## Solving for the share of In replaced by Al at which InSe (rock salt) reaches a target density

At which share of In replaced by Al does the density of InSe (rock salt) come to 4.52 g/cm³, within 0.10 g/cm³? We answer this with MACE-MPA-0 calculations in MACE 0.3.16. The search is limited to the settings 0, 25, 50, 75 and 100 %.

First run: at 50 %, the value is 5.31 g/cm³. The value is too high. With one run, the direction is unclear. We add a run at 0 %, with result 6.08 g/cm³.

The step made things worse. We go the other way, to 75 %. This gives 4.82 g/cm³. The linear estimate from the last two runs is about 93 %. We run the nearest setting, 100 %. The result is 4.33 g/cm³. The search ends without a match. Neighbouring settings 75 % and 100 % bracket the target 4.52 g/cm³. Both results lie outside the tolerance. Setting 100 % comes closest, with 4.33 g/cm³. Interpolating between the two gives about 90 %.